For Al2SbAs (R3m), we need the biaxial strain in the (0001) plane at which its strain normal to the plane comes to 0.744 % within 0.070 %. We find it with PBE runs in VASP. The available settings are -1.5, -0.75, +0.75 and +1.5 %, and runs are limited to these.

The first run, at -0.75 %, gives 0.386 %.
The value so far is too low. Since a crystal that is stretched in a plane usually gets thinner across it, the next run uses -1.5 %, which gives 0.773 %.
After two runs, -1.5 % gives 0.773 %, which meets the target of 0.744 %.
Between the runs, an interpolation puts exactly 0.744 % at about -1.444 %.